This section searches 13 crystals that contain silicon for a maximum zone-centre phonon frequency without LO shift of 341.3 cm⁻¹, with a tolerance of 20.0 cm⁻¹. The calculations use LDA in CP2K and proceed candidate by candidate. For each candidate, the bulk modulus is already known from previous calculations. The table below shows these values.

| candidate | bulk modulus (GPa) |
|---|---|
| SiGe9 (R3m) | 75.7 |
| Si4GeSn3 (Cm) | 65.9 |
| Si5Sn3 (P-43m) | 72.6 |
| Si4GeSn (I-4m2) | 81.7 |
| Si4GeSn3 (P2) | 69.3 |
| Si2Ge2SnC (Imm2) | 99.6 |
| SiGeSn2 (P-4m2) | 61.3 |
| SiGe (P-3m1) | 85.3 |
| Si7Ge (Pmm2) | 94.2 |
| Si3GeSn2 (Imm2) | 71.1 |
| Si4Ge5Sn (I-4) | 79.0 |
| CdSiSe2 (P-6m2) | 55.3 |
| Si3SnC4 (P-43m) | 205.1 |

In earlier results for crystals that contain silicon, the bulk modulus and the maximum zone-centre phonon frequency without LO shift mostly rise together, so a higher bulk modulus points to a higher maximum zone-centre phonon frequency without LO shift. This rule informs the choice. The search starts with Si3SnC4. The result is 800.7 cm⁻¹. The next candidate, Si4GeSn, has a lower bulk modulus of 81.7 GPa, since the last result was too high. It gives 472.5 cm⁻¹. The value lies above the target. A lower bulk modulus is called for, and CdSiSe2, at 55.3 GPa, gives 337.3 cm⁻¹. The result falls within the tolerance around the target. This crystal is therefore the one looked for, found after three runs.